To identify a crystal with an effective electron mass of 0.218 mₑ (tolerance 0.030 mₑ) among 11 crystals of space group Pm that contain nitrogen, PBE calculations were run in GPAW for one candidate at a time.

The band gap of each candidate, known from earlier calculations, is listed below.

```
candidate	band gap (eV)
Hf2GeSn3N8	0.735
Zr3Si3N8	1.943
HfSi2N4	2.398
HfGe5N8	1.443
Hf2Si3GeN8	2.280
Hf2GeN4	1.319
HfSiGe3SnN8	1.436
HfSi4GeN8	2.790
GeSn2N4	0.333
AlInB2N4	0.819
ZrSi5N8	2.576
```

Earlier results for crystals of space group Pm that contain nitrogen showed that those with a larger band gap mostly had a larger effective electron mass. This guided the choice of candidates.

The initial candidate, HfSiGe3SnN8, gave an effective electron mass of 0.273 mₑ.

The result was too high, so a crystal with a smaller band gap was chosen next: Hf2GeN4, with a band gap of 1.319 eV. It gave 0.414 mₑ.

The rule of thumb failed for Hf2GeN4, whose result lay further from the target. The band gap alone was therefore not decisive, and the search went on. Since the value exceeded the target, the next candidate had a smaller band gap. This was AlInB2N4 (0.819 eV), which gave 0.322 mₑ.

The next candidate, Hf2GeSn3N8, was chosen for its smaller band gap of 0.735 eV, because the previous value was too high. It gave 0.222 mₑ.

With this result, the crystal that was looked for had been found.